This problem asks for the share of Mo replaced by W that brings the density of NbMo3Se8 (Pmm2) to 6.742 g/cm³, within 0.090 g/cm³. Each run is an r2SCAN+D3(BJ) calculation in VASP. Runs are possible at 0, 33.3, 66.7 and 100 %, and at no intermediate or other setting.

At 66.7 %, the first calculation yields 7.896 g/cm³. The value is too high, and with only one run the direction is undetermined. The second run, at 33.3 %, gives 7.326 g/cm³.

The direction was correct but the step was insufficient. At 0 %, further along, the result is 6.748 g/cm³. This result is acceptable within the tolerance, which ends the search.